Which of the crystals that contain lanthanum has the wanted formation energy?

Among 12 crystals that contain lanthanum, the one with a formation energy of −0.570 eV/atom is to be found, to within 0.100 eV/atom. The candidates are calculated one at a time in MACE 0.3.16 with MACE-MPA-0. The table below gives the volume per atom for each candidate, as obtained in earlier calculations.

| candidate | structure | volume per atom (Å³) |
|---|---|---|
| LaNiPtSi2 | I4mm | 17.68 |
| Sr2LaTaAs4 | C2/m | 26.71 |
| La2Lu2Y2O9 | P3m1 | 14.36 |
| LaYBe3As4 | P-6m2 | 23.38 |
| La2Zr2O7 | Fd-3m | 14.65 |
| LaLuSc2O6 | R3 | 14.62 |
| La3AgGeS7 | P6_3 | 23.55 |
| LaMnFe | Imma | 17.81 |
| La2TiRuO6 | P4/mmm | 12.58 |
| LaClO | P4/nmm | 19.57 |
| La2YAlO6 | P3m1 | 14.20 |
| La3Sn | Cu3Au type | 32.09 |

For crystals that contain lanthanum, the volume per atom and the formation energy have mostly risen together in earlier results: a larger volume per atom went with a higher formation energy. The next candidate is chosen on this basis.

First, LaNiPtSi2 is calculated, and a value of −0.875 eV/atom is found.

This result is too low, so a crystal with a larger volume per atom is chosen next: LaClO, whose volume per atom is 19.57 Å³. It gives −3.332 eV/atom.

The result for LaClO has moved away from the target, against the rule of thumb. So volume per atom is not all that counts, and the search is continued. A larger volume per atom should bring the value up, so La3Sn is chosen, with 32.09 Å³. Its result is −0.498 eV/atom.

With this crystal the target is reached, so no further candidates need to be calculated.